The lattice parameter a of TiReSeS3 (P3m1) depends on the pressure, and PBE+D3(BJ) runs in GPAW 26.7.0 are used to find where it reaches 3.265 Å, within 0.004 Å. Only the settings 0, 1.5, 3 and 6 GPa are supported for runs.

The initial run is made at 3 GPa and gives 3.253 Å.

1.5 GPa is chosen next because the value is too low and pressure usually shortens the lattice parameters. The calculation returns 3.272 Å. Between 1.5 GPa and 3 GPa the result passes the target of 3.265 Å, but both values stay outside the tolerance and no further setting is available. The best result is 3.272 Å, at 1.5 GPa. A straight line through the two results reaches the target at about 2.1 GPa.